In this example we want to find the biaxial strain in the (0001) plane at which the density of Si11GeC2 (R3m) comes to 2.784 g/cm³, within 0.010 g/cm³. We answer this with calculations using PBEsol in VASP. Only -2.4, -1.2, 0, +1.2 and +2.4 % are available as settings for the runs, and any answer must be chosen from among them.

At -1.2 %, the starting point of the search, the result is 2.835 g/cm³. With a value that is too high, we can use what physics tells us to pick the next setting. In this case stretching a crystal usually lowers its density, which points toward +1.2 %, and that setting gives 2.733 g/cm³.

If we draw a straight line through the two most recent results, it meets the target near 0.0 %. We therefore run at 0 %, the closest available setting, and get 2.784 g/cm³. This is close enough to 2.784 g/cm³ to count as a match, so no further runs are needed. In total we made three runs.